Finding a target electron affinity among films that contain tellurium

The question was which of 9 films that contain tellurium comes to an electron affinity of 4.0 eV, within 0.1 eV. I calculated the electron affinity one candidate at a time with HSE06@PBE in GPAW 26.7.0. For the structures, I took the ones previously relaxed with PBEsol. The table below lists the band gap of each candidate, taken from earlier calculations.

| candidate | crystal structure | film | band gap (eV) |
|---|---|---|---|
| Pb2TeS(11-20) | P3m1 | 4.3 Å | 1.63 |
| Ge3SnTe2Se2(010) | Cm | 10.3 Å | 0.87 |
| Zr3Sn3Te2S10(110) | – | 8 Å, Te at the surface | 1.08 |
| Ge3TeSeS(010) | Cm | 5.9 Å | 0.91 |
| Mg2Zn2TeSe3(11-20) | – | 8 Å, Te at the surface | 3.28 |
| Zn3Te2S(11-20) | P3m1 | 4.1 Å | 3.47 |
| Zn2CdTe3(100) | I-4m2 | 8.8 Å | 2.42 |
| Mg3TeSeS(11-20) | P3m1 | 10.6 Å | 2.94 |
| Bi2Sb2Te3S3(010) | Cm | 4.1 Å | 2.08 |

In earlier results for films that contain tellurium, the ones with a larger band gap mostly have a smaller electron affinity, so I picked candidates with that in mind. The first candidate was Pb2TeS(11-20), with an electron affinity of 3.4 eV. Since the result was below the target, I moved to Ge3SnTe2Se2(010), with a smaller band gap of 0.87 eV, and got 3.9 eV. This is therefore the crystal the search was meant to find, reached after two runs.